**A survey of crystals of space group I-4 that contain oxygen in search of a wanted minimum direct gap**

Suppose we need a crystal with a minimum direct gap of 3.852 eV, within 0.100 eV, from a set of 12 crystals of space group I-4 that contain oxygen. Calculations with PBE in SIESTA are done for one candidate after another. Earlier calculations give the mean nearest-neighbour distance for every candidate, as listed in the following table.

```
candidate  mean nearest-neighbour distance (Å)
Cd4SiSnO8                                 1.96
LiPbBO4                                   1.66
LiLaW2O8                                  1.92
SiGeO4                                    1.68
SiGeSn2O8                                 1.82
ZrHfGe2O8                                 1.87
LiGeBO4                                   1.61
BAsO4                                     1.53
Zr2SiGeO8                                 1.81
LiLaMo2O8                                 1.91
LiSiBO4                                   1.59
Hf2SiGeO8                                 1.81
```

In earlier results for crystals of space group I-4 that contain oxygen, the mean nearest-neighbour distance and the minimum direct gap mostly move in opposite directions, those with a larger mean nearest-neighbour distance having a smaller minimum direct gap. We follow this trend in choosing. For Cd4SiSnO8, the first candidate, the result is 0.848 eV. Since the result is too low, we move to SiGeO4, whose mean nearest-neighbour distance of 1.68 Å is smaller. Its result is 4.616 eV. This is too high, so we turn to a crystal with a larger mean nearest-neighbour distance: Zr2SiGeO8, with 1.81 Å. It gives 3.941 eV. This crystal is the one we were looking for, found after three runs.